Among 13 crystals that contain aluminium, I looked for one with a maximum zone-centre phonon frequency without LO shift of 780 cm⁻¹ within 20 cm⁻¹, calculating the maximum zone-centre phonon frequency without LO shift with PET-MAD-S 1.6+D3(BJ) in UPET 0.3.1 for one candidate at a time.

The following table gives the previously calculated bulk modulus for each candidate.

| candidate | structure | bulk modulus (GPa) |
|---|---|---|
| Al2InP3 | I-4m2 | 77 |
| Al4SbAs3 | Amm2 | 64 |
| ScAl2F9 | P4/mmm | 116 |
| AlGa4N5 | R3m | 196 |
| ZnAlBS4 | I-4 | 68 |
| Al2TeSe | R3m | 26 |
| Y6ScAlN8 | C2/m | 164 |
| Al4GaAs5 | Cm | 70 |
| Al4Te2SeS | P3m1 | 28 |
| Al6As5P | P3m1 | 73 |
| AlIn7S8 | Cm | 34 |
| Al3GaSbAs3 | R3m | 64 |
| Al6SbAsP4 | Pm | 73 |

Among crystals that contain aluminium, a higher bulk modulus has in earlier calculations mostly gone together with a higher maximum zone-centre phonon frequency without LO shift, and I relied on this to choose the next candidate.

The first candidate was Al6SbAsP4, for which I obtained a maximum zone-centre phonon frequency without LO shift of 440 cm⁻¹. The value falls short of the target. I therefore chose a candidate with a higher bulk modulus, namely AlGa4N5 (196 GPa), and obtained 794 cm⁻¹. This crystal is therefore the one I was looking for.